Question: which biaxial strain in the (111) plane brings the Fermi velocity of AlNi (CsCl type) to 6.847 ×10⁵ m/s, within 0.006 ×10⁵ m/s? Method: PBEsol in FLEUR. PBE was used for the preceding structure relaxation. Runs are available only at -1.5, -0.75, 0, +0.75 and +1.5 %.

The first calculation is done at 0 %. It gives 6.892 ×10⁵ m/s. The value is above the target. A second run at -0.75 % is needed to find the direction. It gives 6.935 ×10⁵ m/s.

By a straight line through the last two results, the target lies at about +0.78 %. +0.75 % is the nearest setting that can be used. It gives 6.857 ×10⁵ m/s. The last change moved the value the right way. Going further, to +1.5 %, gives 6.829 ×10⁵ m/s. Between +0.75 % and +1.5 % there is no further setting. The target of 6.847 ×10⁵ m/s lies between their two results. Each misses it by more than the tolerance. The closer is +0.75 %, giving 6.857 ×10⁵ m/s. A linear estimate places the target near +1.02 %.